Searching among crystals that contain fluorine for a crystal with a chosen volume per atom

Target for this search: a volume per atom of 17.88 Å³, within 0.30 Å³, among 12 crystals that contain fluorine. Candidates are calculated in turn with LAK in VASP 6.6.1. Below, each candidate is listed with its known mean atomic mass.

```
candidate,structure,mean atomic mass (u)
Al2InF9,P-3m1,28
SnF2,P4_12_12,52
Ca2NF,P-3m1,28
PbClF,P4/nmm,87
CsMgF3,cubic perovskite,43
CsGeF3,R3c,53
CaF2,fluorite,26
Rb2CrF6,Fm-3m,37
Li4NF,R-3m,10
RbKCrF6,F-43m,32
AgBiF4,Pmn2_1,65
BaZnPF,P4/nmm,63
```

The choice of candidates draws on earlier results for crystals that contain fluorine, in which those with a higher mean atomic mass mostly show a larger volume per atom. For the first candidate, CsGeF3, the volume per atom comes out at 21.02 Å³. Since the result is above the target, RbKCrF6 is chosen next for its lower mean atomic mass of 32 u. Its result is 15.45 Å³. Next, CsMgF3 is chosen, since its mean atomic mass of 43 u lies nearest to the 41 u given by a straight line through the last two results. It gives 14.78 Å³. That is further from the target than before, so the mean atomic mass of CsMgF3 did not predict it well. The search continues. Since the result is too low, SnF2 is chosen next for its higher mean atomic mass of 52 u, and it gives 17.96 Å³. Being within the tolerance, this crystal concludes the search.